At which biaxial strain in the (0001) plane does the density of Ni3PtSi4 (R3) come to 8.235 g/cm³, within 0.008 g/cm³? I tried to answer this with PBE calculations in CP2K 2026.2. The settings available to me were limited to -4.5, -3, -1.5 and 0 %.

At 0 %, the result is 8.045 g/cm³. So far the value was too low. It is well established that stretching a crystal usually lowers its density, so the next setting to try was -3 %, and it gave 8.212 g/cm³.

Right direction, not far enough. The next run, at -4.5 %, gives 8.233 g/cm³. That is close enough to the target of 8.235 g/cm³, so the search ends after three runs.